## Finding the biaxial strain in the (0001) plane at which Co2Ni2Pt (R-3m) reaches a target density

Which biaxial strain in the (0001) plane gives Co2Ni2Pt (R-3m) a density of 11.989 g/cm³, within 0.020 g/cm³? Runs with PBEsol in VASP 6.6.1 are carried out until this is settled. Each run must use one of the following settings: -0.8, 0, +0.8 and +1.6 %.

A first calculation is made at 0 %. The result is 12.264 g/cm³. It is known that stretching a crystal usually lowers its density. With the present value too high, the search therefore continues with +1.6 %, and the result is 12.000 g/cm³. Since this is within the tolerance, the search is complete.